You wanted to know what strain along [010] under uniaxial stress brings the volume per atom of MnFe2Pt (Pmm2) to 13.40 Å³, give or take 0.01 Å³. I ran PBE calculations in the unnamed code to find out. We can run at -3, -1.5, 0, +1.5 and +3 %, but not at anything in between or beyond those.

At -3 %, the starting point, the result was 13.36 Å³. Because stretching a crystal usually gives it more volume, a value that is too low tells you which side of the range to search. I therefore went to 0 % and got 13.43 Å³. Fitting a straight line to the last two runs points to about -1.3 %. The run at -1.5 %, as close to that as the settings allow, gave 13.40 Å³. That falls within the tolerance, so no further runs were needed.